The search covers 12 crystals that contain gallium. Target: a longitudinal speed of sound of 3.94 km/s, within 0.10 km/s. Each candidate is calculated in turn, with PET-MAD-S 1.6 in UPET. The table below gives the known mean atomic mass of each candidate.

| candidate | structure | mean atomic mass (u) |
|---|---|---|
| AlGaIn4P6 | P3m1 | 61.8 |
| GaSb | wurtzite | 95.7 |
| GaIn2B3Sb6 | P3m1 | 88.5 |
| GaCuSe2 | I-42d | 72.8 |
| Ga2InSb2As | Imm2 | 95.5 |
| GaInTlSb3 | Imm2 | 125.7 |
| Al2GaP2N | P3m1 | 33.3 |
| GaB5P6 | P31m | 25.8 |
| Ga2InAsP2 | Imm2 | 65.2 |
| Al3GaSb3As | Cm | 73.9 |
| AlGa2Sb2As | Imm2 | 80.8 |
| Ga2InSb2As | Cm | 95.5 |

The choice is guided by earlier results for crystals that contain gallium. There, a higher mean atomic mass usually means a lower longitudinal speed of sound.

The opening candidate, AlGaIn4P6, yields 5.20 km/s. The result exceeds the target. So the search moves to a higher mean atomic mass, picking AlGa2Sb2As (80.8 u). The result is 4.47 km/s. That is too high. The next candidate has a higher mean atomic mass: Ga2InSb2As (Imm2), at 95.5 u. It gives 4.00 km/s. This is the crystal sought. The search ends after three runs.